On the share of V replaced by Cr required for a given bulk modulus of V (bcc)

The aim is to find the share of V replaced by Cr at which the bulk modulus of V (bcc) equals 249.8 GPa, within a tolerance of 4.0 GPa. The calculations use PBEsol in Quantum ESPRESSO. The set of settings at which calculations were possible is limited to 0, 25, 50, 75 and 100 %.

At 25 %, the initial run yields 215.7 GPa. The value lies below the target. To establish the direction in which to proceed, a second run is made at 0 %, with the result 197.2 GPa. A linear estimate from the last two runs places the target near 71 %. The closest setting that can be used is 75 %, and there the value is 261.9 GPa. The last two results, joined by a straight line, indicate a setting of about 61 %. The next run uses the closest available value, 50 %, and gives 240.1 GPa. The search ends without a suitable setting. Although 249.8 GPa lies between the results for 50 % and 75 %, which are adjacent among the available settings, both fall outside the tolerance. Of these, 50 % comes closest, giving 240.1 GPa, and a straight line between the two results would reach the target near 61 %.